Calculations with HSE06 in VASP are run on one candidate at a time to find which of 12 crystals that contain aluminium has a minimum direct gap of 1.66 eV, within 0.08 eV. Values of the volume per atom for all candidates, taken from earlier calculations, appear in the following table.

| candidate | structure | volume per atom (Å³) |
|---|---|---|
| AlAgO2 | P3m1 | 10.704 |
| AlIn6Sb7 | R3 | 34.140 |
| Al2GaAs3 | Imm2 | 22.868 |
| AlBPN | P3m1 | 11.381 |
| Al2InP3 | I-4m2 | 22.053 |
| Al2GaSb3 | Imm2 | 29.244 |
| Al2GaP3 | Imm2 | 20.431 |
| Al2GaN3 | Imm2 | 10.699 |
| Al8Ga2Sb5AsP4 | C2 | 24.778 |
| AlGaTeS2 | Pmm2 | 25.948 |
| AlAgSe2 | P3m1 | 21.410 |
| Sr2NbAlO6 | P4/mmm | 11.855 |

Earlier results for crystals that contain aluminium show that those with a larger volume per atom mostly have a smaller minimum direct gap, and this guided the choice of candidates.

The search starts with Sr2NbAlO6, whose minimum direct gap comes out at 2.51 eV.

That result is too high, so the next candidate is a crystal with a larger volume per atom: AlAgSe2, whose volume per atom is 21.410 Å³. It gives 2.01 eV.

A straight line through the last two results puts the target at a volume per atom of about 28.098 Å³. Of the candidates left, Al2GaSb3 comes closest, with 29.244 Å³, and gives 1.65 eV.

This crystal is therefore the one the search was looking for, found after three runs.